**Searching crystals that contain boron for a target band gap**

Candidates: 10 crystals that contain boron. Wanted: a band gap of 0.713 eV, tolerance 0.100 eV. The band gap is computed candidate by candidate with LDA in SIESTA 5.4.2. The input structures had been relaxed with PBEsol first. Candidates and their known mean atomic mass:

| candidate | structure | mean atomic mass (u) |
|---|---|---|
| In2BN3 | P6_3mc | 47.1 |
| AlB5N6 | P31m | 13.8 |
| AlB3N4 | P-43m | 14.4 |
| NiW2B2 | Immm | 89.6 |
| FeB2 | P6/mmm | 25.8 |
| AlB3P2N2 | P3m1 | 18.7 |
| InBAsN | R3m | 53.6 |
| Al2GaBAs4 | P-42m | 54.3 |
| WB2 | P6/mmm | 68.5 |
| InBAs2 | R3m | 68.9 |

For crystals that contain boron, earlier results link mean atomic mass and band gap. A higher mean atomic mass mostly means a smaller band gap. The next candidate is chosen on that basis.

The search starts with AlB3N4, which gives 3.535 eV.

That is too high. Next comes a crystal with a higher mean atomic mass: Al2GaBAs4, at 54.3 u. It gives 0.653 eV.

This is the crystal the search was for. The search ends.